Our question is simple to state: what strain along [11-20] under uniaxial stress brings the density of In2Se3 (P6_1) to 5.420 g/cm³, to within 0.005 g/cm³? Calculations with PBEsol in VASP will tell us. Runs are available at -2.4, -1.2, 0, +1.2 and +2.4 % and at no other settings.

To begin, we try 0 %. The result is 5.397 g/cm³.

The result is too low, and stretching a crystal usually lowers its density. Following that, we choose −2.4 % for the next run and obtain 5.442 g/cm³.

From a linear estimate through the last two runs we get about −1.2 %, so we run at the nearest available setting, −1.2 %. It gives 5.422 g/cm³.

This lies within the tolerance, so we are done.